We want the share of Cl replaced by Br at which KCl (rock salt) has a mean nearest-neighbour distance of 3.1181 Å, to within 0.0080 Å, and we find it with PBEsol calculations in VASP. The choice is limited to the settings that can actually be calculated, namely 0, 25, 50, 75 and 100 %.

To begin with, a run at 50 % gives 3.2068 Å. That is too high, and a single run does not show which way to go, so the next run is at 75 %. It gives 3.2437 Å. Moving that way took the value away from the target. On the other side, at 0 %, the run gives 3.1236 Å. With this result inside the tolerance, the search is complete after three runs.